Goal: among 13 crystals of space group P-3m1, one with an effective hole mass of 0.69 mₑ, within 0.04 mₑ. The effective hole mass is calculated per candidate with PBEsol in CP2K 2026.2.

Known values of the minimum direct gap from earlier calculations are given for all candidates in the table below.

```
candidate   minimum direct gap (eV)
ScAl2InO6                       3.1
ScAlCu2O4                       2.0
Cs3Bi2Br9                       2.4
Ba3SeO2                         1.6
LuScAl2O6                       4.1
CsNaI2                          3.3
Ba2SrTi3O9                      1.9
ScGa2InO6                       2.1
RbAgCl2                         2.2
Sr3HfTi2O9                      2.4
BaMg2P2                         1.7
Cs2PdC2                         1.6
Y2Ge2Te5                        0.9
```

Earlier results for crystals of space group P-3m1 suggest a rule. Those with a larger minimum direct gap mostly show a larger effective hole mass, and this steers the choice.

First we calculate ScAlCu2O4: the effective hole mass is 1.32 mₑ. This is too high, so the next candidate has a smaller minimum direct gap: Y2Ge2Te5, with 0.9 eV. It gives 0.50 mₑ. We need a higher value and therefore a larger minimum direct gap. The next candidate, Ba3SeO2 (1.6 eV), yields 0.69 mₑ. With this result the target of 0.69 mₑ is met, and the search among the crystals is complete.